Calculations with PET-MAD-S 1.6, performed in UPET 0.3.1, are used to determine the pressure at which the volume per atom of Si3Ge5 (P3m1) equals 21.19 Å³ to within 0.07 Å³. Calculations are available only at the following settings: 0, 2, 4 and 6 GPa.

The search begins at 0 GPa, where the result is 21.80 Å³. The result up to this point is too high. Given that pressure lowers the volume per atom, the setting 2 GPa is examined next. It gives 21.24 Å³. The result lies within the tolerance, so the search is concluded.